This section determines the pressure that brings the mean nearest-neighbour distance of CdCu2SiTe4 (I-42m) to 2.5239 Å, to within 0.0050 Å, using PBEsol as implemented in VASP 6.6.1. Calculations are available only at the settings 0, 2, 4 and 8 GPa.

The search begins at 8 GPa, where the result is 2.4865 Å. At this stage the value was too low. It is known that pressure usually brings the atoms closer together. The search therefore turned to 2 GPa, and the result was 2.5515 Å. A straight line through the last two runs reaches the target at about 4.5 GPa. The nearest available setting is 4 GPa, which gives 2.5270 Å. This is close enough to the target of 2.5239 Å, and the search stops.

The complete sequence of runs is shown in the table that follows, from first to last.

\begin{tabular}{lr}
\hline
pressure (GPa) & mean nearest-neighbour distance (Å) \\
\hline
8 & 2.4865 \\
2 & 2.5515 \\
4 & 2.5270 \\
\hline
\end{tabular}